## Searching crystals that contain nickel for a target density

Among 10 crystals that contain nickel, we seek one with a density of 5.24 g/cm³ within 0.20 g/cm³. The calculations use MEAM as implemented in LAMMPS, one candidate at a time. The mean atomic mass is already known for every candidate, as listed below.

```
candidate             mean atomic mass (u)
Ni2Pt (P-3m1)                       104.16
Al5Ni (C2/m)                         32.27
FeCoNi (P3m1)                        57.82
FeCo4Ni3 (P3m1)                      58.46
NiCu2 (I4/mmm)                       61.93
Ni6Pt (C2/m)                         78.18
Ti2Ni (antifluorite)                 51.48
Fe4CoNi (Amm2)                       56.83
Co2Ni (CdI2 type)                    58.85
MnFeNi6 (Pmm2)                       57.87
```

Among crystals that contain nickel, those with a higher mean atomic mass mostly have a higher density, according to earlier results. The search uses this trend.

Al5Ni is calculated first. The result is 3.60 g/cm³. Since the value is below the target, we try Ti2Ni, with a higher mean atomic mass of 51.48 u. This gives 5.28 g/cm³. The target, 5.24 g/cm³, is thus met by this crystal. In total the search took two runs.